# Reaching a target minimum direct gap in Al2CuAgSe4 (I-4) by varying the biaxial strain in the (001) plane

Goal: a minimum direct gap of 1.54 eV for Al2CuAgSe4 (I-4), within 0.01 eV, by choosing the biaxial strain in the (001) plane. Method: r2SCAN, run in VASP. The crystal structures were relaxed beforehand with PBEsol. Only the settings -2, -1, 0, +1 and +2 % are open to us.

The search starts at 0 %, which gives 1.47 eV. The value lies below the target. One point does not fix the direction. So we try +2 % next, which gives 1.41 eV. By a linear estimate, the target lies at about -2.3 %. The nearest setting available is -2 %, which yields 1.54 eV. That result is close enough to the target of 1.54 eV. The search stops here.